The aim here is to find the biaxial strain in the (001) plane at which CsCSN (Pnma) has an in-plane stress of −0.25 GPa, within 0.02 GPa, using PBEsol calculations in SIESTA. The workflow supports runs at the following settings only: -1, -0.5, +0.5 and +1 %.

The first run, at +0.5 %, gives 0.11 GPa. Because more stretching needs more tensile stress and the current value is too high, the workflow selects −0.5 % as the next setting. It returns −0.12 GPa.

A straight line through the last two runs reaches the target at about −1.07 %. The nearest available setting is −1 %, which gives −0.24 GPa. That is within the tolerance of the target value, and no further runs are needed.